This section follows a search for the pressure that gives TiO2 (P4_2/mnm) a lattice parameter a of 4.557 Å, within 0.003 Å, the lattice parameter a being calculated with PBEsol in SIESTA. At our disposal are runs at the settings 0, 2.5, 5 and 7.5 GPa and at no others, and it is within this set that the answer has to be found.

Starting at 0 GPa, one obtains 4.594 Å. It is known that pressure usually shortens the lattice parameters. With the current value too high, this fixes the side on which the search must continue, and the run with 2.5 GPa returned 4.575 Å. A linear estimate from the last two results places the target at about 4.9 GPa, so the next run is made at 5 GPa, the closest setting available, and gives 4.556 Å. The result falls within the tolerance of the target, and the search is complete after three runs.